Aim: find the biaxial strain in the (0001) plane at which HfSiO4 (P-6m2) has a maximum zone-centre phonon frequency without LO shift of 1189 cm⁻¹, within 1 cm⁻¹. The runs use PBEsol in VASP 6.6.1. For reference, the available settings are -4.5, -3, -1.5 and 0 %, and no others.

A first calculation at 0 % comes out at 1176 cm⁻¹.

Value too low on the first run, at the limit of the range. With only one side left to try, −1.5 % is the obvious next step. It returns 1183 cm⁻¹.

Drawing a straight line through the last two points puts the target near −2.8 %. We run the nearest available setting, −3 %, and get 1189 cm⁻¹.

Inside the tolerance, so no further runs are needed. Three runs in all.